Exercise: the biaxial strain in the (11-20) plane that gives SrCe2PbO6 (R3) a chosen mean nearest-neighbour distance

Problem: for SrCe2PbO6 (R3), which biaxial strain in the (11-20) plane brings the mean nearest-neighbour distance to 2.275 Å within 0.001 Å? Each trial is a MACE-MPA-0 calculation in MACE. The available settings are limited to -3, -2, -1 and 0 %.

A first run at 0 % yields 2.303 Å.

So far the result is too high, and stretching a crystal usually moves its atoms apart. This points to -1 %, which gives 2.294 Å.

By a straight line through the last two runs, the target lies at about -3.1 %. Running -3 %, the closest available, yields 2.275 Å.

The result meets the target 2.275 Å within the tolerance, so no further run is needed.